We seek the biaxial strain in the (001) plane at which the minimum direct gap of Sc2SiGeO7 (Cm) equals 4.53 eV to within 0.01 eV. The calculations use PBEsol as implemented in GPAW. Runs are limited to -3, -1.5, 0, +1.5 and +3 %, and no intermediate settings are available.

The initial calculation at 0 % yields 4.60 eV. As the result is too high and the direction of change is not yet known, a second calculation follows at +1.5 %. It yields 4.53 eV. This lies within the tolerance, and the search is complete after two runs in total.